This section reports on a search among 13 crystals that contain oxygen for one with a band gap of 2.8 eV, with a tolerance of 0.2 eV. Each candidate is calculated in turn with HSE06@PBE in GPAW 26.7.0. Before the present calculations, PBEsol had been used to relax the crystal structures.

Each candidate's mean atomic mass, known beforehand, is given in the following table.

```
candidate          mean atomic mass (u)
HfSiGe2O8 (C2/m)                     40
LuYAl2O6 (P4/mmm)                    41
Zr2GeO6 (C222)                       39
SiGeC2O8 (P1)                        21
KInP2O7 (C2)                         30
CsBe2BO3F2 (R32)                     28
Sr2Ca2As2O (Imm2)                    60
CaAlSnBO6 (R3)                       29
Cd3SiO5 (P4/nmm)                     49
Mg2Pt3O8 (R-3m)                      59
BaCO3 (R3m)                          39
WSnO5 (Cm)                           55
AlIn3O6 (R32)                        47
```

The choice among the candidates draws on earlier results for crystals that contain oxygen, in which those with a higher mean atomic mass mostly have a smaller band gap.

The search started from KInP2O7, for which the calculated band gap is 5.8 eV. As the value is too high, the search moved to a higher mean atomic mass, taking WSnO5 (55 u). The outcome was 4.0 eV. Since the value exceeds the target, the next candidate was chosen with a higher mean atomic mass. This is Sr2Ca2As2O, at 60 u, and the result was 1.9 eV. A linear estimate from the last two results suggests a mean atomic mass of roughly 58 u. The closest remaining candidate is Mg2Pt3O8, with 59 u, whose calculation yielded 3.4 eV. The search now ends without a result. According to the results so far and the rule that directed the search, a mean atomic mass between 59 u and 60 u would be needed. None of the candidates not yet tried has a value in that range. The closest result belongs to Mg2Pt3O8, with 3.4 eV.